Finding the share of Ba replaced by Cd that gives BaO (rock salt) a chosen bulk modulus

For BaO (rock salt), the share of Ba replaced by Cd is varied until the bulk modulus reaches 68.25 GPa within 1.00 GPa, with each run calculated by PBE in VASP 6.6.1. At settings other than 0, 25, 50, 75 and 100 %, no runs could be done.

At 25 %, the first calculation gives 71.31 GPa.

The value is too high. Since a single run does not show the direction, a second run follows at 50 %, giving 80.28 GPa.

Because the last step went the wrong way, the next run is at 0 % instead. The result is 68.32 GPa.

With 68.32 GPa at 0 %, the target is met after three runs.